# Finding the strain along [110] under uniaxial stress that gives ZrNbN2 (P4/mmm) a chosen volume per atom

Which strain along [110] under uniaxial stress gives ZrNbN2 (P4/mmm) a volume per atom of 11.427 Å³, to within 0.010 Å³? PET-OMat-S runs in UPET settle this. Only the settings -3, -2, -1 and 0 % are available for runs.

Starting at 0 %, the result is 11.569 Å³. So far the value is too high, and stretching a crystal usually gives it more volume. Hence the next run uses -1 %. Result: 11.498 Å³.

A linear estimate from the last two runs gives about -2.0 %. The next run uses the nearest setting, -2 %, and gives 11.428 Å³. The target is met at -2 % (11.428 Å³) after three runs.